At which pressure does AlCu2Ag (F-43m) reach a density of 8.334 g/cm³, within 0.020 g/cm³? Runs with WC in SIESTA 5.4.2 answer this. The grid of settings is fixed at 0, 1.5, 3 and 6 GPa, so every run has to use one of these.

The first calculation, at 0 GPa, returns 8.000 g/cm³. As pressure raises the density, a value that is too low calls for a step toward 3 GPa. That run gives 8.172 g/cm³. The last two runs put the target at about 5.8 GPa on a straight line. The closest setting, 6 GPa, gives 8.321 g/cm³. The target is met within tolerance after three runs. No further runs.